### Finding the biaxial strain in the (001) plane that gives LiC (Immm) a chosen band gap

For LiC (Immm), which biaxial strain in the (001) plane gives a band gap of 5.734 eV? Within 0.020 eV is close enough. Calculations with GLLB-SC in GPAW 26.7.0 will tell. Structural relaxation was done first, with PBE, not with the method used for the values here. Calculations can be run at -2, -1, 0 and +2 %, and at no other setting.

We start at +2 %. The result is 6.113 eV. Starting at an extreme setting gave a value that was too high. Only one direction is now open. The next run uses 0 % and returns 5.872 eV. On a straight line through the last two results, the target lies at about -1.1 %. At -1 %, the nearest available setting, we get 5.744 eV. That is close enough to 5.734 eV. The search stops after three runs.